For NaLiSe (half-Heusler), we search for the biaxial strain in the (001) plane that gives a volume per atom of 22.61 Å³ within 0.05 Å³, calculating each setting with PBE in CP2K. Keep in mind that calculations are available only at -2.25, -1.5, -0.75 and 0 %, so the answer has to be one of these settings.

A first run at 0 % gives 23.20 Å³. So far the result is too high. Recall that stretching a crystal usually gives it more volume. Following that, we try -1.5 % next and obtain 22.70 Å³. The last step went the right way but not far enough, so we go further, to -2.25 %. This gives 22.45 Å³. Between -2.25 % and -1.5 % there is no further setting to try, and neither of them is within the tolerance of the target, which lies between their results. The best we can report is -1.5 %, giving 22.70 Å³. If we draw a straight line between the two results, it crosses 22.61 Å³ near -1.77 %.

The following table gathers every run from the steps above, in the order they were made.

```json
[
  {"strain (%)": 0, "volume per atom (Å³)": 23.20},
  {"strain (%)": -1.5, "volume per atom (Å³)": 22.70},
  {"strain (%)": -2.25, "volume per atom (Å³)": 22.45}
]
```